Calculations with r2SCAN in the unnamed plane-wave code are used to find the share of Se replaced by As at which the lattice parameter a of Cu2Se (Cmcm) comes to 4.01 Å, allowing a deviation of 0.01 Å. Calculations can be performed only at the following settings: 0, 6.25, 12.5 and 25 %.

A first calculation at 25 % yields 3.93 Å. The search began at a setting at the edge of the range, where the value proved too low. This leaves settings on a single side, of which 12.5 % comes next. Its result is 3.97 Å. According to a straight line through the last two points, the target lies at about 0.0 %. Of the available settings, 0 % is nearest. It yields 4.03 Å. A linear estimate from the last two results places the target near 4.2 %. The run is therefore made at 6.25 %, the closest setting available, and yields 4.00 Å. This value lies within the tolerance, so no further runs are needed.